Among 16 crystals of space group P3m1, I looked for one with a Debye temperature of 338.64 K, within 10.00 K, calculating one at a time with PET-OMat-S in UPET 0.3.1. Here is the mean nearest-neighbour distance for each candidate, taken from earlier calculations:

```
candidate,mean nearest-neighbour distance (Å)
GaInN2,2.03
TiTa3Co8,2.48
YInN2,2.21
Al3CuAg,2.53
CoCu2Ru,2.53
Mn2Co5Pt3,2.50
In5Ni2Ag2Bi,2.80
CuAgRh,2.66
ZnCd5Se3S3,2.56
Al3GaB2N6,1.73
GaIn2As2P,2.53
CoNiPd2,2.53
Si2Ge3Pb,2.48
NiPd2PtSi2,2.42
Hf2CrCN2,2.17
MgCdCo2O4,2.02
```

Earlier results for crystals of space group P3m1 show that those with a larger mean nearest-neighbour distance mostly have a lower Debye temperature, so I used that to guide the choice.

GaIn2As2P came first and gave 266.20 K. That is too low, so the next candidate needed a smaller mean nearest-neighbour distance: NiPd2PtSi2, with 2.42 Å. It gave 305.82 K. Going by a straight line through the last two results, a mean nearest-neighbour distance of about 2.33 Å should hit the target. That made YInN2, with 2.21 Å, the next choice, and it gave 336.29 K. This one fits, and the search ended after three runs.